## Which share of Zn replaced by Hg gives NaZnAs (P4/nmm) the wanted volume per atom

To find the share of Zn replaced by Hg at which the volume per atom of NaZnAs (P4/nmm) is 21.99 Å³, within 0.20 Å³, I ran a series of calculations with PET-OMat-S in UPET. Runs are possible only at 0, 25, 50, 75 and 100 %, so that is the set of settings to choose from.

At 100 %, the first calculation came out at 24.98 Å³. Because the run at the end of the range already gave too high a value, the remaining candidates all lay on one side of it. Of those, 50 % was next, and it gave 23.01 Å³. A linear estimate from the last two runs gives roughly 24 %, and since 25 % is the nearest available setting, I ran that and obtained 21.93 Å³. Since this lies within the tolerance, the search was complete after three runs.